### Finding the isotropic strain that gives Ti (hcp) a target shortest interatomic distance

For Ti (hcp), the isotropic strain is sought at which the shortest interatomic distance comes to 2.849 Å (within 0.006 Å). Calculations with PBE in the unnamed code were used for this. It should be kept in mind that calculations are possible at -3, -2.5, -2, -1.5, -1, -0.5, 0, +1, +1.5, +2, +2.5 and +3 % and at no other settings.

At +1.5 %, a value of 2.923 Å is obtained. The value so far is too high. Since stretching the lattice lengthens the bonds, the next run uses 0 %, which gives 2.880 Å.

A straight line through the last two runs reaches the target at about -1.08 %. The nearest available setting is -1 %, which gives 2.851 Å. The result is close enough to the target of 2.849 Å, and three runs were needed in total.